We determine, with PET-MAD-S 1.6 calculations in UPET, the biaxial strain in the (100) plane that brings the maximum zone-centre phonon frequency without LO shift of Si3Ge (P-4m2) to 480.88 cm⁻¹ within 1.00 cm⁻¹. The available settings are limited to -1, 0, +1 and +2 %.

At 0 %, the first run yields 489.58 cm⁻¹.

This exceeds the target. A second run at −1 % is needed to find the direction, and it gives 502.21 cm⁻¹.

Drawing a straight line through the last two results gives about +0.7 % for the target. We use +1 %, the nearest available setting, and obtain 484.59 cm⁻¹.

This step was in the right direction but too short. Continuing to +2 % gives 480.24 cm⁻¹.

The target value 480.88 cm⁻¹ is reached within the tolerance, which ends the search.

By interpolation, the setting for exactly 480.88 cm⁻¹ is about +1.85 %.